### Searching crystals that contain aluminium for a target bulk modulus

The task is to find which of 11 crystals that contain aluminium has a bulk modulus of 126.7 GPa, within 7.0 GPa. We calculate the bulk modulus for one candidate at a time with PET-OMat-S in UPET 0.3.1.

We start from the formation energy of each candidate, which earlier calculations provide. The table shows the values.

```
candidate       structure  formation energy (eV/atom)
AlGa2SbP2            P3m1                       −0.31
Mn2AlP               P2_1                       −0.42
Al3In2Sb3As2           Cm                       −0.21
ScAl2GaN4            R-3m                       −1.08
ScAl3Ga2N6           C2/m                       −0.94
Al3Rh2Ru           P4/mmm                       −0.97
Al4SbAsP2             R3m                       −0.42
Al5Ga6InSb9As3         Cm                       −0.19
MgAl3                Cmmm                        0.02
V3Al2Mo3             Pmm2                       −0.14
Mg6Zn2AlN          P4/mmm                        0.18
```

Within crystals that contain aluminium, earlier results link the two properties. Crystals with a higher formation energy mostly have a lower bulk modulus, and we pick the next candidate with this in mind.

For Al3Rh2Ru, the first crystal we try, the result is 191.4 GPa. Too high. We pick Mn2AlP, whose formation energy is higher at −0.42 eV/atom, and obtain 127.9 GPa. That matches the target within the tolerance, and the search ends with this crystal.